### Selecting among crystals of space group P-43m that contain selenium by their density

This page records a search among 11 crystals of space group P-43m that contain selenium for a density of 5.61 g/cm³ (tolerance 0.10 g/cm³). Each candidate was calculated individually with PET-MAD-S 1.6 as implemented in UPET.

The mean atomic mass is available for all candidates and is tabulated here.

| candidate | mean atomic mass (u) |
|---|---|
| NbCu3Se4 | 74.93 |
| ZnCd3Se4 | 89.81 |
| VCu3Se4 | 69.68 |
| Mg3CdSe4 | 62.65 |
| Mg3ZnSe4 | 56.77 |
| Hg4Se3S | 133.92 |
| Cd4Se3S | 89.83 |
| TaCu3Se4 | 85.93 |
| Zn4TeSe3 | 78.25 |
| Y4P2Se3 | 72.72 |
| Be4TeSe3 | 50.07 |

For crystals of space group P-43m that contain selenium, earlier results indicate that the density is mostly higher where the mean atomic mass is higher. The choice of candidates follows this tendency.

The value obtained for Mg3CdSe4, the starting candidate, is 3.86 g/cm³. To raise the result, a candidate with a higher mean atomic mass is needed. Cd4Se3S, at 89.83 u, gives 5.34 g/cm³. The value lies below the target. Hg4Se3S, whose mean atomic mass is higher at 133.92 u, is therefore calculated next and gives 7.71 g/cm³. The search ends here without a match. Going by the results so far and the rule that guided the search, the wanted crystal should have a mean atomic mass between 89.83 u and 133.92 u, but none of the untried candidates falls in that range. The closest result was that of Cd4Se3S, at 5.34 g/cm³.